Among 11 crystals of space group P3m1, one is sought whose band gap lies within 0.010 eV of 1.263 eV. Candidates are calculated one after the other, using HSE06@PBE in GPAW. Before these calculations, each structure had been relaxed with r2SCAN+D3(BJ).

The mean atomic mass is available for all candidates before the search. The list follows.

```
candidate  mean atomic mass (u)
Mo4Se7S                    80.7
SiSeS                      46.4
W2Se3S                    106.1
ZrSnSe2S2                  72.0
Al8Se5S3                   44.2
ZrHfSnSe6                  95.8
PtSnSe2S2                  89.3
AlGaTe2                    88.0
SnPBr                      76.5
SnAsBr                     91.2
WMoSeS3                    75.8
```

Earlier data on crystals of space group P3m1 link the mean atomic mass to the band gap. A higher mean atomic mass there mostly means a smaller band gap. This directs the search.

The first candidate is ZrSnSe2S2. Its band gap comes out at 1.330 eV. Too high. SnPBr is chosen next for its higher mean atomic mass of 76.5 u. The result is 1.266 eV. The search ends with this crystal, after two runs. Its result is within the tolerance.